We look for the pressure that brings the volume per atom of Mg3PbO (Pm-3m) to 17.26 Å³ (tolerance 0.04 Å³), calculating with PBE in the unnamed plane-wave code. Calculations can be done at -2, 0, 0.3, 0.7, 1.5, 3, 7.5 and 10 GPa and at no other setting.

A first run at 0 GPa comes out at 17.44 Å³.

The value so far is too high. Since pressure lowers the volume per atom, the next setting to try is 1.5 GPa. It gives 17.05 Å³.

Drawing a straight line through the last two results gives roughly 0.69 GPa. The nearest setting we can use is 0.7 GPa, and it gives 17.25 Å³.

Close enough to the target of 17.26 Å³. The search ends after three runs.